This section searches 12 crystals of space group C2/m for one with a minimum direct gap of 1.42 eV, within 0.10 eV, calculating one candidate at a time with r2SCAN in VASP 6.6.1.

The table below lists the formation energy of each candidate, taken from earlier calculations.

```
candidate   formation energy (eV/atom)
In2Ge2O7                       -1.8655
AlGa2Ag3O6                     -1.7080
YAlIn2N4                       -0.7020
HfTi3O8                        -3.4784
SnPb3S4                        -0.6030
YScAlN3                        -1.7099
ScAl5N6                        -1.5660
YCN                            -0.7894
ZrO2                           -3.7126
Na2HfZnO4                      -2.5680
Ge6Te2SeS3                     -0.0745
La2AlBiO6                      -2.9595
```

For crystals of space group C2/m, earlier results point to a trend: a higher formation energy mostly comes with a smaller minimum direct gap. The choice of candidates follows it.

Starting with In2Ge2O7, the calculation gives 2.68 eV. Since the result is too high, the next candidate has a higher formation energy. YCN, with -0.7894 eV/atom, gives 1.44 eV. That is close enough to 1.42 eV, so the search stops after two runs.